## Finding the strain along [110] under uniaxial stress that gives ScAgSe2 (I4_1/amd) a chosen band gap

This search asks which strain along [110] under uniaxial stress gives ScAgSe2 (I4_1/amd) a band gap of 0.243 eV, with a tolerance of 0.005 eV. The answer comes from a series of calculations with PBE in GPAW 26.7.0. Only -2, -1, 0, +1 and +2 % are available as settings for the runs, and any answer must be chosen from among them.

At 0 %, the starting point of the search, the result is 0.270 eV. The value is above the target. Since one run does not show the direction, we try +2 % next and get 0.205 eV.

If we draw a straight line through the two most recent results, it meets the target near +0.8 %. We therefore run at +1 %, the closest available setting, and get 0.240 eV. The result lies within the tolerance, which means the search is finished. Reaching 0.243 eV took three runs.